Search for the biaxial strain in the (001) plane that brings the volume per atom of BAs (zinc blende) to 14.00 Å³, within 0.03 Å³. The values are calculated with PBE+D4 in CP2K 2026.2. Runs can be made only at 0, +1, +2 and +3 %. Settings in between cannot be run.

A first calculation at 0 % yields 13.58 Å³.

Because stretching a crystal usually gives it more volume and the current value is too low, the next setting to try is +2 %. This yields 13.99 Å³.

The target was 14.00 Å³. This result is within the tolerance, so the search ends.